We ask at which share of In replaced by Ga the lattice parameter a of Sc2AlInN4 (P2/m) reaches 5.2473 Å, within 0.0090 Å, and answer with PBEsol calculations in VASP. We restrict the search to 0, 33.3, 66.7 and 100 %, since these are the only settings at which a run is possible.

Our first setting is 0 %. It gives 5.3515 Å. Our first choice is the setting at one end of the range, and the result is too high. Only one side is left to search. We continue with 33.3 %, which gives 5.3128 Å. We fit a straight line to the last two runs and read off about 90 %. The run at 100 %, nearest to that, gives 5.2251 Å. The target lies between the results at 33.3 % and 100 %, so we run next at 66.7 %, between the two. It gives 5.2710 Å. No available setting meets the tolerance. The target of 5.2473 Å falls between 66.7 % and 100 %, of which 100 % comes closer with 5.2251 Å. Interpolating linearly between them, we expect the target at roughly 84 %.